# Finding the thickness of a hydrogen-capped film with (001) faces that gives Si (diamond) a chosen minimum direct gap

The aim is to find the thickness of a hydrogen-capped film with (001) faces at which the minimum direct gap of Si (diamond) reaches 0.822 eV, within 0.050 eV. Calculations with PBEsol in VASP 6.6.1 answer this. The search is restricted to 5.4, 10.9, 16.3 and 21.7 Å, since runs are possible at these settings alone.

The first run, at 5.4 Å, gives 1.915 eV. The first run was made at an extreme setting. Its result was too high. This left only the settings on one side as candidates. The next choice was 10.9 Å, which gave 1.077 eV. A larger step in the same direction is needed. The run at 21.7 Å gives 0.680 eV. Since the results at 10.9 Å and 21.7 Å bracket the target, 16.3 Å is chosen next. It yields 0.798 eV. This value is within the tolerance. The search ends after four runs.